MoS2 (P6_3/mmc): finding the strain along [1-100] under uniaxial stress that gives the wanted volume per atom

To find the strain along [1-100] under uniaxial stress at which the volume per atom of MoS2 (P6_3/mmc) comes to 17.370 Å³ (within 0.020 Å³), I ran PBE+D3(BJ) calculations in GPAW 26.7.0. Keep in mind that calculations could only be done for -2, -1, 0, +1 and +2 %.

The first run, at +2 %, gives 17.480 Å³.

So far the result is too high, and stretching a crystal usually gives it more volume. That points to +1 %, and running it gave 17.370 Å³. That is within tolerance of the target, so the search stops here.